What share of Si replaced by Ge brings the formation energy of PdPtSi (P-62m) to -0.56 eV/atom? We accept anything within 0.01 eV/atom and find it with PBEsol calculations in VASP 6.6.1. Keep in mind that runs are possible only at 0, 33.3, 66.7 and 100 %, and at no other setting.

A first run at 66.7 % gives -0.59 eV/atom.

That falls short of the target. Since one run can't show the direction, we also try 100 %, which gives -0.52 eV/atom. So the search ends without a setting that works. The results for 66.7 % and 100 % sit on either side of -0.56 eV/atom, and each is outside the tolerance. Of the two, 66.7 % comes closest, with -0.59 eV/atom. Drawing a straight line between them, we would reach the target at roughly 81 %.